## Thickness of a film with (111) faces as a control on the surface energy of TiGa3 (Cu3Au type)

For TiGa3 (Cu3Au type), the goal is a surface energy of 0.665 J/m² within 0.030 J/m², and the thickness of a film with (111) faces that gives it is sought through r2SCAN calculations in the unnamed plane-wave code. Only the settings 4.5, 6.8, 9.1 and 11.4 Å were available for the runs.

A first run is made at 9.1 Å and gives 0.488 J/m². Since the value is below the target and a single run gives no direction, a second run follows at 6.8 Å, giving 0.675 J/m². That result lies close enough to 0.665 J/m², so no further run is needed.